At which biaxial strain in the (001) plane does the band gap of MnS (I-4m2) reach 3.330 eV, within 0.008 eV? This is answered here by calculations with HSE06 in VASP 6.6.1. Before these calculations, the structures had been relaxed with another method, PBE. For this question, results exist at -2, -1, 0, +1 and +2 % only.

Run one is made at 0 %. It gives 3.265 eV. That lies too low. To learn which way the value moves, a second run is made at -2 %. It gives 3.208 eV. A straight line through the last two runs reaches the target at about +2.3 %. The nearest available setting is +2 %, which gives 3.378 eV. A linear estimate from the last two results puts the target near +0.9 %. We run the closest available setting, +1 %, and obtain 3.328 eV. This meets the target within the tolerance, and the search stops after four runs.

The table below lists every run described above, in the order in which it was carried out.

| strain (%) | band gap (eV) |
|---|---|
| 0 | 3.265 |
| -2 | 3.208 |
| 2 | 3.378 |
| 1 | 3.328 |